This search varies the pressure for ScN (rock salt) until its mean nearest-neighbour distance comes within 0.001 Å of 2.250 Å. Each run uses PBE in SIESTA 5.4.2. Runs are possible only at 0, 2, 4 and 6 GPa.

At 0 GPa, the first result is 2.258 Å. With the value too high, the search turns to 4 GPa, because pressure usually brings the atoms closer together. The run gives 2.243 Å. A straight line through the last two runs reaches the target near 2.1 GPa. The nearest available setting is 2 GPa, which gives 2.250 Å. That is within the tolerance. The search ends after three runs.